We want the pressure that brings the lattice parameter a of KLaHfTiO6 (F-43m) to 7.930 Å, with a tolerance of 0.005 Å. To find it, we run calculations with r2SCAN in VASP at several settings. The available settings are limited to 0, 2, 4, 6 and 8 GPa.

At 0 GPa, the first calculation gives 7.997 Å. The value so far is too high. Since pressure usually shortens the lattice parameters, the next setting should be 2 GPa. It gives 7.970 Å. That step helped but fell short. Going on to 4 GPa gives 7.944 Å. From the last two results, a straight line suggests about 5.1 GPa. So we try 6 GPa, the nearest available setting. The result is 7.919 Å. Neither 4 GPa nor 6 GPa gives a result within the tolerance, although the target of 7.930 Å lies between them and they are neighbouring settings. The nearer one is 6 GPa, at 7.919 Å. If we join the two results with a straight line, the target is reached at about 5.1 GPa.